Screening crystals that contain barium for a wanted formation energy

This search covers 15 crystals that contain barium and looks for a formation energy of -1.1881 eV/atom within 0.1000 eV/atom, using PBEsol as implemented in Quantum ESPRESSO 7.5 for one candidate after another.

The following table collects the volume per atom of the candidates from earlier calculations.

```
candidate,structure,volume per atom (Å³)
Ba6LiBiN2,P-6m2,35.0
BaLa2FeO6,R-3,14.8
Ba2InSbSe5,Cmc2_1,29.2
BaSe,rock salt,35.3
BaMnSb2,I4/mmm,28.8
BaSr2O3,P-3m1,18.1
BaSrZr2O6,Amm2,14.4
BaSrMo2O6,P4/mmm,12.6
Ba2AuN,R3m,27.0
BaNaP,P-62m,27.6
BaTa2Bi2O9,I4/mmm,13.5
BaMg2AsP,P3m1,25.5
Ba2TiReO6,Fm-3m,12.6
Ba3Sc2O5F2,I4/mmm,15.7
Ba2SrAl3Si3H3,R3,19.7
```

Earlier results tell us that for crystals that contain barium, the formation energy is mostly higher when the volume per atom is larger. That guides the choice here.

We begin with BaSr2O3 and obtain -2.7284 eV/atom.

Too low. The next candidate is Ba2InSbSe5, with a larger volume per atom of 29.2 Å³, and it gives -1.1844 eV/atom.

That is within the tolerance, so this is the crystal we were looking for.